## What thickness of a film with (110) faces gives Sc4AlN5 (I4/m) the band gap we are after

The aim here is to find the thickness of a film with (110) faces at which Sc4AlN5 (I4/m) has a band gap of 1.38 eV, give or take 0.05 eV, using calculations with PBEsol in VASP 6.6.1. Any answer has to come from a short list, since runs are available at 4.9, 9.8, 14.7 and 19.6 Å and nowhere in between.

A first calculation at 19.6 Å comes out at 0.36 eV. The search began at an extreme setting, and the result came out too low. That leaves settings on one side only. Trying 14.7 Å next gives 0.46 eV. The last step went the right way but not far enough, so the next run is at 9.8 Å, further on. It gives 0.70 eV. The change was in the right direction, though too small. Pushing on to 4.9 Å gives 1.35 eV. Close enough to the target of 1.38 eV, that result ends the search.

Below, the runs are listed one by one, in the same order as they were performed.

```
thickness (Å),band gap (eV)
19.6,0.36
14.7,0.46
9.8,0.70
4.9,1.35
```